We have 9 crystals of space group Pmm2 and want one whose minimum direct gap is 1.677 eV, give or take 0.070 eV. The minimum direct gap is calculated with VASP at the r2SCAN level, one crystal at a time. Before we begin, it helps to look at the mean nearest-neighbour distance of each candidate, known from earlier calculations.

```
candidate   mean nearest-neighbour distance (Å)
Sr2HfPbO6                                 2.188
Cd4TeSe2S                                 2.628
K2TaNbO6                                  2.114
Zn4Te2SeS                                 2.463
Ta2O5                                     1.937
HfPbBi2O6                                 2.131
SrZr2PbO6                                 2.156
KScSn2O6                                  2.076
Al3InAs2P2                                2.427
```

Earlier results for crystals of space group Pmm2 show that those with a larger mean nearest-neighbour distance mostly have a smaller minimum direct gap. We use this to guide our choice.

The search starts with Sr2HfPbO6, for which we obtain 1.776 eV. We are above the target, so we go to Al3InAs2P2, whose mean nearest-neighbour distance is larger at 2.427 Å. This gives 1.707 eV. That is close enough to the target of 1.677 eV, so the search ends with this crystal.